**A crystal with a target density among crystals of two elements**

To find which of 13 crystals of two elements reaches a density of 10.17 g/cm³ (within 0.20 g/cm³), I ran PBE+D3 in VASP 6.6.1 on one candidate after another.

These are the candidates and their mean atomic mass, which I already had.

```
candidate    structure  mean atomic mass (u)
MoSe2         P6_3/mmc                  84.6
ScF3         ReO3 type                  25.5
BN                 R3m                  12.4
Nb2O5               C2                  38.0
TmS          rock salt                 100.5
Mg3Sb2           P-3m1                  63.3
LaRu2      cubic Laves                 113.7
InAs       zinc blende                  94.9
RbCl         CsCl type                  60.5
FeI2         CdI2 type                 103.2
GaAs          wurtzite                  72.3
BeTe       zinc blende                  68.3
TaSe2        CdI2 type                 113.0
```

Among crystals of two elements, a higher mean atomic mass has mostly gone with a higher density in earlier results. I relied on that when picking candidates.

The first candidate is ScF3, and its density comes out as 2.53 g/cm³. The value is too low, so LaRu2 is tried next for its higher mean atomic mass of 113.7 u. It gives 10.28 g/cm³. This is the one, and the search ends here.